The mean nearest-neighbour distance of SrHfAl2O6 (P4/mmm) depends on the pressure. Target: 1.93 Å, tolerance 0.01 Å. Each run is a PBEsol calculation in VASP. The calculations cover 0, 5, 10 and 15 GPa. No other settings are available.

We begin at 0 GPa and get 1.97 Å.

It is known that pressure usually brings the atoms closer together. The value is too high, so 10 GPa is the next setting. It gives 1.95 Å.

The last step went the right way but not far enough. Next is 15 GPa, further on. It gives 1.93 Å.

1.93 Å at 15 GPa is close enough to 1.93 Å. The search ends after three runs.